**Search for the share of Ge replaced by C that yields a target lattice parameter a in Si5Ge3 (Amm2)**

For Si5Ge3 (Amm2), the share of Ge replaced by C yielding a lattice parameter a of 3.904 Å to within 0.040 Å is sought. PBEsol calculations with VASP 6.6.1 are used for this purpose. No settings other than 0, 33.3, 66.7 and 100 % were available for the calculations.

The search is started at 66.7 %, where 3.337 Å is obtained.

A value below the target is obtained, so a second point is required to establish the trend. At 100 %, 3.176 Å results.

The last step went in the wrong direction, so 33.3 %, on the other side, is tried next, giving 3.676 Å.

Linear estimation based on the last two runs gives a setting of about 3 %. The run at 0 %, the closest available, results in 3.899 Å.

This result is within the tolerance, so the search was concluded.